Among 15 crystals that contain aluminium, one with a band gap of 1.440 eV is sought. The tolerance is 0.200 eV. Candidates are calculated one after the other with r2SCAN in VASP 6.6.1. The geometries were not relaxed in these runs. They had been relaxed with PBE before. The mean atomic mass needs no calculation here. The known values are listed below.

| candidate | mean atomic mass (u) |
|---|---|
| Al7Cu3Ir2Ru2 (P4mm) | 69.0 |
| Nb6AlIn (Pm-3) | 87.4 |
| Al3GaIn2P6 (Cm) | 47.2 |
| Al3Ga3PN5 (P3m1) | 32.6 |
| AlIn (R-3m) | 70.9 |
| Al2Ga2InSb5 (R3m) | 91.7 |
| ScAlO3 (R-3) | 24.0 |
| Al2B3PN4 (Imm2) | 17.3 |
| LuAl2BiO6 (R32) | 53.4 |
| Sc2AlAs3 (P-6m2) | 56.9 |
| RbAlSiO4 (P6_3) | 29.2 |
| ScAlN2 (P-4m2) | 25.0 |
| AlN (rock salt) | 20.5 |
| AlFeBi2O6 (R-3) | 59.7 |
| YAl3O6 (C2/m) | 26.6 |

Among crystals that contain aluminium, a higher mean atomic mass mostly goes with a smaller band gap. Earlier results show this. The choice of candidate follows from it.

The opening candidate is LuAl2BiO6, with a result of 3.008 eV. The result is above the target. So a crystal with a higher mean atomic mass comes next: AlIn, at 70.9 u. It yields 0.000 eV. Drawn straight through the last two results, the line meets the target near 62.5 u in mean atomic mass. AlFeBi2O6 comes nearest of the rest, at 59.7 u. The value is 1.483 eV. This crystal is the one sought. The search ends.